## Tuning the density of AlFeCo2 (Heusler) by biaxial strain in the (001) plane

Runs with r2SCAN in the unnamed code determine at which biaxial strain in the (001) plane the density of AlFeCo2 (Heusler) comes to 7.555 g/cm³, within 0.010 g/cm³. Runs are possible only at the following settings: -3, -2, -1 and 0 %.

The search starts at 0 %, with a result of 7.356 g/cm³.

The current value is too low. It is known that stretching a crystal usually lowers its density. The next setting is therefore −2 %, giving 7.495 g/cm³.

A straight line through the last two runs reaches the target at about −2.9 %. The nearest available setting, −3 %, gives 7.557 g/cm³.

This meets the target within the tolerance. The search ends after three runs.